**Search for a target maximum zone-centre phonon frequency without LO shift among crystals that contain oxygen**

Which of 8 crystals that contain oxygen has a maximum zone-centre phonon frequency without LO shift of 307.09 cm⁻¹, within 20.00 cm⁻¹? The maximum zone-centre phonon frequency without LO shift is calculated for one candidate at a time with LDA in VASP 6.6.1. Earlier calculations give the following mean nearest-neighbour distances for the candidates.

| candidate | structure | mean nearest-neighbour distance (Å) |
|---|---|---|
| K3ClO | Pm-3m | 2.710 |
| CaTi2PbO6 | I-42m | 2.050 |
| GaPO4 | P3_121 | 1.580 |
| CeSO | half-Heusler | 2.586 |
| LaCuO2 | R-3m | 1.933 |
| TiSnPb2O6 | P4/mmm | 2.114 |
| ZrSnO4 | Cmmm | 2.064 |
| In2CO | P-6m2 | 2.215 |

Candidates are selected according to a trend among crystals that contain oxygen: earlier results show that a larger mean nearest-neighbour distance mostly goes with a lower maximum zone-centre phonon frequency without LO shift.

1. ZrSnO4 is taken first and gives 763.43 cm⁻¹.
2. Too high, so the search turns to a larger mean nearest-neighbour distance, choosing CeSO (2.586 Å), which gives 333.70 cm⁻¹.
3. A straight line through the last two results puts the target at a mean nearest-neighbour distance of about 2.618 Å. Of those left, K3ClO comes nearest (2.710 Å) and gives 298.63 cm⁻¹.

This meets the target of 307.09 cm⁻¹ within the tolerance, so the crystal is the one looked for.